Which of 14 crystals with the fluorite structure has a Fermi velocity of 2.701 ×10⁵ m/s, to within 0.300 ×10⁵ m/s? We calculate the Fermi velocity for one candidate at a time, using LDA in SIESTA 5.4.2.

The table below lists the volume per atom of each candidate, taken from earlier calculations.

| candidate | volume per atom (Å³) |
|---|---|
| CoMo2 | 14.905 |
| PtPb2 | 24.834 |
| AuGe2 | 19.746 |
| HfH2 | 8.329 |
| NiW2 | 15.177 |
| PdSi2 | 15.697 |
| FeSi2 | 12.531 |
| TiH2 | 6.829 |
| AuSb2 | 25.654 |
| NiSi2 | 12.851 |
| IrSi2 | 15.047 |
| CuCl2 | 17.863 |
| NiO2 | 8.142 |
| IrSn2 | 20.939 |

Earlier results for crystals with the fluorite structure show that those with a larger volume per atom mostly have a higher Fermi velocity. We use this to guide our choice.

The search starts with NiW2, for which we obtain 3.925 ×10⁵ m/s. That is too high, so we pick a crystal with a smaller volume per atom: NiSi2, whose volume per atom is 12.851 Å³. It gives 6.770 ×10⁵ m/s. The result for NiSi2 has moved away from the target, against the rule of thumb, so volume per atom is not all that counts. We carry on with the search. Since the value is too high, we look for a smaller volume per atom. TiH2 has 6.829 Å³, and its result is 1.988 ×10⁵ m/s. The last two results define a straight line that reaches the target at a volume per atom of about 7.727 Å³. NiO2, with 8.142 Å³, is the closest of the remaining crystals, and it gives 2.744 ×10⁵ m/s. This is within the tolerance, so this crystal is the one we were looking for.